Calculations with LAK in VASP 6.6.1 were used to locate the pressure at which the lattice parameter c of HfMoN2 (P-6m2) came to 5.801 Å, within 0.003 Å. Only the settings 0, 3, 6, 9 and 12 GPa were available for the calculations.

A first calculation was performed at 0 GPa and yielded 5.851 Å. Because pressure usually shortens the lattice parameters and the last result was too high, the search proceeded to 6 GPa. This run gave 5.818 Å. Drawing a straight line through the last two points gave an estimate of about 9.1 GPa. The nearest available setting was 9 GPa, which gave 5.802 Å. This met the target of 5.801 Å within the tolerance, completing the search after three runs.